The question for Ge (diamond) is at which share of Ge replaced by Si its volume per atom reaches 20.396 Å³, within 0.100 Å³. We are answering it with AM05 calculations in SIESTA 5.4.2. The available settings are 0, 25, 50, 87.5 and 100 %, and nothing in between can be run.

First up is the run at 87.5 %, which gives 20.695 Å³. Since the value is too high and one run can't show the direction, we checked 50 % as well, which gives 21.749 Å³. Drawing a straight line through the last two results puts the target near 98 %. We ran the closest available setting, 100 %, and got 20.371 Å³. That is within the tolerance, so the search ends here after three runs.